I want to find which of the 17 crystals that contain cadmium reaches a volume per atom of 20.553 Å³, within 0.700 Å³. To answer this I calculate one candidate at a time with SevenNet-l3i5 in SevenNet.

The mean atomic mass is already known for every candidate and is listed below.

```
candidate     structure  mean atomic mass (u)
CdPt3        Cu3Au type                   174
CdGeAs2            Amm2                    84
ZnCdW2O8             P2                    56
CdGeAsP              Cc                    73
ZnCd5SeS5            P2                    72
Cd2SnO4          spinel                    58
CdSnS2             R-3m                    74
CdCoSb4          P2_1/c                   110
Zn2CdO3          Cmc2_1                    49
Mg3Zn2Cd3O8        Pmm2                    42
Cd4CCl4          I4/mmm                    67
Mg2CdFeO4        P4/mmm                    35
AlInCdTe4           I-4                   109
ZnCdO2              R3m                    52
ZrCdF6             R-3m                    40
Cd8Se5S3            R3m                    87
MgZn2CdS4          P3m1                    49
```

For crystals that contain cadmium, earlier results link a higher mean atomic mass to a larger volume per atom in most cases. That guided which candidate I took. First run: ZrCdF6, giving 10.090 Å³. That is too low, so the next candidate should have a higher mean atomic mass. I chose CdGeAs2, whose mean atomic mass is 84 u. It gives 26.984 Å³. A linear estimate from the last two results points to a mean atomic mass near 67 u. The closest remaining crystal is Cd4CCl4, at 67 u, which gives 20.416 Å³. This is the crystal I was looking for, so the search ends here.